### Adjusting biaxial strain in the (100) plane to reach a target minimum direct gap in BaTiO3 (P4mm)

At which biaxial strain in the (100) plane does the minimum direct gap of BaTiO3 (P4mm) reach 2.145 eV, within 0.006 eV? Calculations with WC in SIESTA answer the question. Calculations are available only at -1, -0.5, 0, +0.5 and +1 %.

A first run at -1 % yields 2.075 eV. The search began at the end of the range of settings, where the result came out too low. This leaves settings on one side only. With 0 % the calculation gives 2.142 eV. That is close enough to the target of 2.145 eV, and the search stops here.